A target band gap among crystals that contain silicon

Which crystal, of 13 crystals that contain silicon, reaches a band gap of 4.4 eV, within 0.2 eV? Candidates are calculated singly with PBE0 in VASP. All geometries come from an earlier relaxation with r2SCAN. The mean atomic mass of each candidate is already known:

```
candidate      structure  mean atomic mass (u)
SnSiO4              Cmmm                 35.13
SiGe2               P3m1                 57.78
ScAlSi2O7             C2                 21.83
ZrSi2GeO8            P-1                 29.00
TiSi2GeO8            P-1                 25.39
Ca12SiSn3O4        Im-3m                 46.46
SiSn               P-6m2                 73.40
MgSiSbAs      I2_12_12_1                 62.27
SiC          zinc blende                 20.05
SiGe         zinc blende                 50.36
HfSiC2              P3m1                 57.65
HfSiC2               R3m                 57.65
FeSi               P2_13                 41.97
```

The choice is guided by earlier results for crystals that contain silicon: where the mean atomic mass is higher, the band gap is mostly smaller.

The first candidate is SiGe, with a band gap of 1.8 eV.

The last result is too low. A lower mean atomic mass points to TiSi2GeO8 (25.39 u), which gives 4.3 eV.

A match. Search finished after two runs.